The question here is which of 8 crystals that contain sulfur reaches a minimum direct gap of 3.6 eV, within 0.1 eV. Candidates are calculated one after the other with revPBE, using ABINIT 10.8.3. Before these calculations, all structures were relaxed with a different method, PBEsol. Below, the candidates are listed with their mean atomic mass, which did not need to be calculated for the search.

| candidate | mean atomic mass (u) |
|---|---|
| LiAlS2 (P3m1) | 25 |
| Zn4CdS5 (I-4m2) | 53 |
| MgHg4S5 (I-4m2) | 99 |
| Li2GePbS4 (I-4) | 53 |
| TiS2 (I-42d) | 37 |
| Mg4CdS5 (I-4m2) | 37 |
| Be4CdS5 (I-4m2) | 31 |
| KHS (P2_1/m) | 24 |

Among crystals that contain sulfur, earlier results suggest that the minimum direct gap mostly falls as the mean atomic mass rises. The search uses this to choose the next candidate.

1. The search starts with Zn4CdS5, whose minimum direct gap turns out to be 2.0 eV.
2. Too low, so the next choice is KHS, whose mean atomic mass is lower (24 u). The result is 3.6 eV.

It matches the target of 3.6 eV, so the search ends here.